# Matching a wanted effective hole mass within crystals that contain iodine

Which of 13 crystals that contain iodine has an effective hole mass of 3.244 mₑ, within 0.100 mₑ? We answer this one candidate at a time. Each calculation uses PBEsol in VASP. Each candidate's minimum direct gap was calculated before. The values are listed here.

| candidate | structure | minimum direct gap (eV) |
|---|---|---|
| RbIF2 | R-3m | 2.686 |
| Tl2SnPbI6 | P4/mmm | 0.443 |
| TiZnI6 | R-3 | 0.515 |
| K2LuAuI6 | Fm-3m | 1.267 |
| K3Mo2IO7 | P6_3/mmc | 2.809 |
| Cs2KSbI6 | Fm-3m | 2.330 |
| RbBaI3 | Pnma | 3.546 |
| Cu2IBr | R3m | 0.574 |
| CsRbSnI3Br3 | C2 | 0.621 |
| CsGeI3 | P4/mbm | 0.304 |
| K3IBr2 | I4/mmm | 3.942 |
| K2SnPbIBr5 | Pmmm | 0.570 |
| CsGeI2Br | Pmm2 | 0.537 |

Among crystals that contain iodine, a larger minimum direct gap mostly goes with a larger effective hole mass. Earlier results show this. We use it to pick the next candidate. Tl2SnPbI6 is calculated first. Its effective hole mass is 0.045 mₑ. This is too low. So a crystal with a larger minimum direct gap comes next. That is K3Mo2IO7, with a minimum direct gap of 2.809 eV. It gives 5.523 mₑ. The value is too high. We choose CsRbSnI3Br3, whose minimum direct gap is smaller, at 0.621 eV. It returns 0.859 mₑ. The result lies below the target. So we move to a larger minimum direct gap. Cs2KSbI6, with 2.330 eV, gives 3.285 mₑ. This matches the target of 3.244 mₑ. The crystal sought is found after four runs.